The mean nearest-neighbour distance of Ga2TeSe2 (I4_1md) as a function of share of Se replaced by S: search for the target value

The share of Se replaced by S at which the mean nearest-neighbour distance of Ga2TeSe2 (I4_1md) reaches 2.4127 Å within 0.0050 Å is sought. It is determined by r2SCAN calculations with the unnamed code. Runs are restricted to 0, 25, 50, 75 and 100 %, and no other settings can be used.

Starting at 0 %, the result is 2.4535 Å. A result above the target was obtained at the very first setting, which lay at one end of the range. Only one direction was therefore left open, and 25 % was run next, giving 2.4140 Å. This result lies within the tolerance of the target value, so no further runs were made.